Goal: a mean nearest-neighbour distance of 2.496 Å (within 0.005 Å) for TiPtTeSe3 (single layer), reached by changing the share of Se replaced by S. Calculations were done with PBEsol in VASP. Runs were only possible at 0, 33.3, 66.7 and 100 %.

A first run was made at 33.3 % and gave 2.439 Å. The value fell short of the target. To find the direction, we added a run at 0 % and obtained 2.496 Å. This was close enough to 2.496 Å, which ended the search after two runs.